### Matching a target density within a set of crystals of three elements

This section searches 9 crystals of three elements for a density of 4.5 g/cm³ within 0.2 g/cm³. Each candidate is calculated in turn with r2SCAN in the unnamed code.

For all candidates, the mean atomic mass is known in advance, as the following table shows.

```
candidate,mean atomic mass (u)
Rb2WCl6 (Fm-3m),63
MgZnTe2 (R3m),86
LaGeSn (I-4m2),110
ZrTa6C7 (Immm),90
TiNbAl6 (Cmmm),38
ZrHfS4 (I-4m2),66
LuBiO4 (I4_1/a),75
HfTi5N6 (C2/m),42
K2CuCl4 (P4/mmm),41
```

For crystals of three elements, earlier results link a higher mean atomic mass to a mostly higher density, and the search relies on this link.

We calculate Rb2WCl6 first and obtain 3.8 g/cm³. The result is too low. A higher mean atomic mass points to LuBiO4, with 75 u, and the calculation gives 9.8 g/cm³. Drawing a straight line through the two latest results, we expect the target at a mean atomic mass of about 64 u. We take ZrHfS4, at 66 u the closest left, and obtain 4.6 g/cm³. With this value within the tolerance, the search has found its crystal after three runs.